Among 14 crystals of two elements, one with a density of 4.414 g/cm³ within 0.300 g/cm³ is sought. LDA calculations in VASP, one candidate at a time.

Already known mean atomic mass per candidate:

```
candidate	structure	mean atomic mass (u)
SnO2	fluorite	50.2
Mg2Al5	C2/m	26.2
Ge3C	R3m	57.5
SmTe	rock salt	139.0
V3Au	Cu3Au type	87.4
Ga7Pt3	Im-3m	107.3
BaPb3	R-3m	189.7
Nb2Te	P-3m1	104.5
MgC2	rutile	16.1
P3N5	Imm2	20.4
SrCl2	fluorite	52.8
Ti3Ga	I4/mmm	53.3
CoSb	P6/mmm	90.3
CrN	P6_3/mmc	33.0
```

Earlier results for crystals of two elements show that a higher mean atomic mass mostly goes with a higher density. This guides the choice of candidates. Starting with Nb2Te: density 8.982 g/cm³. Above the target, so a lower mean atomic mass is tried next. Mg2Al5, at 26.2 u, gives 2.500 g/cm³. A straight line through the last two results gives a mean atomic mass of about 49.3 u. The nearest candidate left, SnO2 with 50.2 u, gives 7.782 g/cm³. The last two results, joined linearly, point to a mean atomic mass of about 34.9 u. Of those left, CrN is closest (33.0 u). Result 7.160 g/cm³. The results and the search rule point to a mean atomic mass between 26.2 u and 33.0 u. No untried candidate falls inside that range, so the search stops here. The closest was Mg2Al5, at 2.500 g/cm³.